The pressure at which the mean nearest-neighbour distance of SiGe2 (Imm2) reaches 2.373 Å, within 0.003 Å, was sought by calculations at the Tersoff level with LAMMPS. The accessible settings are restricted to 0, 2, 4 and 8 GPa, and no runs are possible at any other value.

At 2 GPa, a value of 2.389 Å was obtained in the first run. So far the result is too high. It is known that pressure usually brings the atoms closer together. Accordingly, 4 GPa is chosen as the next setting, and 2.373 Å is obtained. The target of 2.373 Å is thus met within the tolerance, and the search is ended after two runs.